### Using biaxial strain in the (0001) plane to steer Bi2Te3 (R-3m) toward a chosen minimum direct gap

The aim is to find the biaxial strain in the (0001) plane at which Bi2Te3 (R-3m) has a minimum direct gap of 0.178 eV, to within 0.006 eV. The runs use PBE+D3 in CP2K. Only the settings -0.5, 0, +0.5 and +1 % are available, so the search is limited to these values.

At 0 %, the first result is 0.232 eV.
Too high so far. To learn which way to move, we add a run at −0.5 %, which gives 0.268 eV.
The last step made things worse, so the next setting, +0.5 %, lies on the other side. It gives 0.198 eV.
A linear estimate based on the last two runs gives +0.79 %. Next is +1 %, the closest available setting, with a result of 0.166 eV.
Between the neighbouring settings +0.5 % and +1 % lies the target of 0.178 eV, and neither result is within the tolerance. The nearest is +1 %, at 0.166 eV. Linear interpolation between the two results places the target at roughly +0.81 %.